Which of 10 crystals of three elements has a mean nearest-neighbour distance of 1.58 Å, within 0.03 Å? Mean nearest-neighbour distance is calculated for one candidate at a time with PET-OMat-S in UPET 0.3.1. Mean atomic mass is already known for each candidate:

| candidate | structure | mean atomic mass (u) |
|---|---|---|
| PdRuGe2 | P2_1 | 88.2 |
| Ga2AgAs2 | Cmmm | 79.4 |
| InSnTe2 | P4/mmm | 122.2 |
| Cd4Cu7Ag | Amm2 | 83.5 |
| YAl2N3 | Cm | 30.8 |
| NiSO4 | Cmcm | 25.8 |
| Mn3Ga4Ni9 | P4/mmm | 60.7 |
| Hf2AlN | P6_3/mmc | 99.5 |
| Zr5SiN8 | R-3m | 42.6 |
| SiGe2Sn | P31m | 73.0 |

Trend used for selection, valid for crystals of three elements: a higher mean atomic mass usually goes with a larger mean nearest-neighbour distance, according to earlier results.

For Zr5SiN8, the first candidate, the calculation gives 2.06 Å. Too high. Next candidate with a lower mean atomic mass: NiSO4 (25.8 u), result 1.58 Å. The crystal sought has been found, after two runs.